### Adjusting the pressure to reach a target density in ZnCdW2O8 (P2)

At which pressure does the density of ZnCdW2O8 (P2) reach 8.2 g/cm³? We allow a tolerance of 0.1 g/cm³ and find the answer with PBEsol calculations in VASP 6.6.1. It helps to know from the start that runs are possible only at 0, 5, 10 and 20 GPa and at no setting in between.

As a starting point we choose 0 GPa, and the calculation gives 7.9 g/cm³.

The value so far is too low. We know that pressure raises the density, so the next setting should lie on the side this points to. We try 5 GPa, which gives 8.2 g/cm³. This is within the tolerance, so we stop. In total the search needed two runs.